### Search among crystals of space group I-4m2 for a set formation energy

Among 12 crystals of space group I-4m2, we look for a formation energy of -0.67 eV/atom within 0.09 eV/atom, calculating one candidate after another with PBE in VASP.

Known values of the volume per atom, from earlier calculations, are as follows:

```json
[
  {"candidate": "TiIrO4", "volume per atom (Å³)": 12.29},
  {"candidate": "Zn4CdTe5", "volume per atom (Å³)": 30.81},
  {"candidate": "Mg4CdSe5", "volume per atom (Å³)": 27.46},
  {"candidate": "Al3Sb2N", "volume per atom (Å³)": 21.59},
  {"candidate": "HfNiRuSi2", "volume per atom (Å³)": 14.52},
  {"candidate": "LaAgSO", "volume per atom (Å³)": 20.53},
  {"candidate": "Hf2TiSiO8", "volume per atom (Å³)": 11.65},
  {"candidate": "AlSb2As3", "volume per atom (Å³)": 29.37},
  {"candidate": "Al2GaSbAs2", "volume per atom (Å³)": 25.77},
  {"candidate": "Y2GeS4", "volume per atom (Å³)": 23.78},
  {"candidate": "TiSnO4", "volume per atom (Å³)": 13.08},
  {"candidate": "TiSnS4", "volume per atom (Å³)": 24.49}
]
```

For crystals of space group I-4m2, earlier results link a larger volume per atom to a higher formation energy in most cases. Candidates are picked with this in mind.

The first result, for Al2GaSbAs2, is -0.30 eV/atom. To bring the value down, the next candidate has a smaller volume per atom. This is Y2GeS4 at 23.78 Å³, giving -1.48 eV/atom. Linear estimate from the last two results: a volume per atom of about 25.15 Å³. The nearest remaining candidate, TiSnS4 at 24.49 Å³, gives -0.63 eV/atom. The result for TiSnS4, -0.63 eV/atom, is close enough to -0.67 eV/atom. That ends the search after three runs.